For 14 crystals that contain carbon, the mean nearest-neighbour distance is calculated with SCAN in VASP, candidate by candidate, until one reaches 2.11 Å within 0.02 Å. Already known for every candidate is the mean atomic mass, listed here:

```
candidate    structure  mean atomic mass (u)
WSiC2           P6_3mc                    59
TiMoCN             R3m                    42
ZrC        zinc blende                    52
CrC          rock salt                    32
HfNbCN          P4/mmm                    74
Si5C7               P1                    19
Si2C          I4_1/amd                    23
NbSiC2            P3m1                    36
CrCS            Pmn2_1                    32
TaVC             P-3m1                    81
PbC3             P-4m2                    61
Si4Ge3C          P-43m                    43
Ta4CN3           Pm-3m                    97
V4CN3            Pm-3m                    32
```

The choice of candidate follows a trend from earlier results for crystals that contain carbon: where the mean atomic mass is higher, the mean nearest-neighbour distance is mostly larger as well.

The first run, for PbC3, yields a mean nearest-neighbour distance of 1.85 Å.

With the value too low, Ta4CN3 follows, with a higher mean atomic mass of 97 u. It yields 2.20 Å.

The linear estimate from the last two results is a mean atomic mass of about 88 u. The closest remaining candidate is TaVC, with 81 u. It gives 2.11 Å.

The value meets the target 2.11 Å within the tolerance, so this crystal is the result of the search.